The biaxial strain in its plane at which ZrTe2 (single layer) attains a prescribed maximum zone-centre phonon frequency without LO shift

This search seeks the biaxial strain in its plane for which the maximum zone-centre phonon frequency without LO shift of ZrTe2 (single layer) equals 224 cm⁻¹ within 1 cm⁻¹. All runs are PET-OMAD-S calculations in UPET. Only the settings 0, +1.5, +3 and +6 % are available for calculation.

The first run, at +3 %, gives 213 cm⁻¹.
This is below the target. Since one run gives no direction, a second is made at 0 %. The result is 224 cm⁻¹.
This result matches the target of 224 cm⁻¹ within the tolerance. The search ends here, after two runs.